This search looks for a crystal with a band gap of 1.71 eV, within 0.10 eV, among 12 crystals of space group Cc. The band gap is calculated with SCAN in VASP, one candidate at a time. The structures used here come from a prior relaxation with PBEsol.

Each candidate's mean atomic mass is available before the search starts. The values are as follows.

| candidate | mean atomic mass (u) |
|---|---|
| Zn3GaBN4 | 36.97 |
| Cu2SnS3 | 57.00 |
| Al2GaSb3 | 81.49 |
| AlGa3Sb4 | 90.40 |
| Ge2SnN4 | 45.71 |
| TaNbSb2 | 129.34 |
| Zn3AlGaN4 | 38.76 |
| SiGeN2O | 28.95 |
| Al2AsP | 39.96 |
| Ge2SiN4 | 32.77 |
| HfGe2N4 | 54.25 |
| Si2PbN4 | 45.63 |

The choice of candidates is guided by earlier results for crystals of space group Cc. In these, the band gap is mostly smaller when the mean atomic mass is higher. Al2GaSb3 is calculated first. It gives 1.09 eV. The value falls short of the target. A crystal with a lower mean atomic mass is chosen next: Cu2SnS3, at 57.00 u. It gives 0.00 eV. For Cu2SnS3, the value went the wrong way. The mean atomic mass alone does not determine the result. The search goes on. Since the value is too low, the next crystal needs a lower mean atomic mass. Ge2SiN4 has a mean atomic mass of 32.77 u. Its calculated value is 3.08 eV. The last two results define a straight line in mean atomic mass. This line meets the target near 43.55 u. Si2PbN4 is nearest to that, at 45.63 u, and gives 1.16 eV. From the two latest results, a linear estimate puts the target at a mean atomic mass of 41.95 u. The next candidate is Al2AsP, whose mean atomic mass is 39.96 u. The calculation gives 1.76 eV. This is the crystal the search was looking for. It was found after five runs.